Using UPET 0.3.1 with PET-OMAD-S, we calculate the heat capacity at 300 K of one candidate at a time until one of the 11 crystals of space group I4/mmm comes within 0.10 J/(K·mol of atoms) of 18.68 J/(K·mol of atoms). Earlier calculations provide the mean nearest-neighbour distance for all candidates, listed here.

```
candidate	mean nearest-neighbour distance (Å)
Zr2TaC3	2.25
TaW2	2.74
TaNi3	2.54
YRu2P2	2.48
NbNi3	2.54
ZrAu2	2.88
W2Mo	2.72
Sc2AlIn5	3.10
TiGa3	2.65
NbPd3	2.74
AuPdSn	2.74
```

Earlier results for crystals of space group I4/mmm suggest a trend: a larger mean nearest-neighbour distance usually comes with a higher heat capacity at 300 K. The choice of candidates follows this trend.

The search starts at Sc2AlIn5, and the heat capacity at 300 K we obtain is 24.92 J/(K·mol of atoms).

That is too high, so we turn to a crystal with a smaller mean nearest-neighbour distance: Zr2TaC3, with 2.25 Å. It gives 18.74 J/(K·mol of atoms).

This crystal is the one we were looking for, since its result lies within the tolerance of the target.